Which biaxial strain in the (001) plane gives V2O5 (P2_1/m) a strain normal to the plane of 1.3 %, to within 0.3 %? This is determined by calculations with LDA in CP2K. Only the settings -2.4, -1.2, +1.2 and +2.4 % are available for runs.

The search begins at -2.4 %, which gives 3.4 %. Because a crystal that is stretched in a plane usually gets thinner across it, a value that is too high calls for a move toward +1.2 %. That run gives -1.3 %. The last two results, joined by a straight line, reach the target at about -0.8 %. At -1.2 %, the nearest available setting, the result is 1.4 %. This matches the target within tolerance. Three runs in total.